We want the pressure at which TiWO4 (Pmn2_1) has a lattice parameter a of 2.8417 Å, give or take 0.0010 Å. To find it we run r2SCAN calculations with VASP. What we have to work with is a fixed set of settings, namely 0, 2, 4, 6 and 8 GPa.

Our opening run at 2 GPa yields 2.8490 Å. The value so far is too high, and since pressure usually shortens the lattice parameters, the next setting to try is 6 GPa, which gives 2.8357 Å. Drawing a straight line through the last two points puts the target near 4.2 GPa, so we go to 4 GPa, the closest available setting, and get 2.8422 Å. That is within the tolerance of the target, so the search stops here.